### Adjusting the strain along [0001] under uniaxial stress to obtain the required volume per atom in Zn2Hg2Te2SeS (P3m1)

The question addressed here is which strain along [0001] under uniaxial stress gives Zn2Hg2Te2SeS (P3m1) a volume per atom of 27.110 Å³, to within 0.030 Å³. Runs are carried out with Stillinger-Weber in LAMMPS 22 Jul 2025. It should be borne in mind that the workflow permits runs at -3, -1.5, 0, +1.5 and +3 % alone.

At 0 %, the starting point, the result is 27.386 Å³. It is known that stretching a crystal usually gives it more volume. With the present value too high, the search therefore moves to -1.5 %, which returns 27.242 Å³. The last two points, joined by a straight line, meet the target at around -2.9 %. Taking the nearest available setting, -3 %, the result is 27.102 Å³. With this the target of 27.110 Å³ is met to within tolerance, and no further runs are needed.